Using PBE in Quantum ESPRESSO 7.5, we look for the strain along [1-100] under uniaxial stress that brings the volume per atom of ZrAl4C4 (P-3m1) to 11.75 Å³, with a tolerance of 0.01 Å³. The available settings are limited to -3, -2, -1 and 0 %.

Our first try is at 0 %, which gives 11.94 Å³. Our current value is too high, and stretching a crystal usually gives it more volume. The search therefore moves to -2 %, which gives 11.81 Å³. The last two runs, joined by a straight line, put the target at roughly -2.9 %. At -3 %, the closest setting to that, the result is 11.75 Å³. This lies within the tolerance around the target of 11.75 Å³, and the search stops after three runs.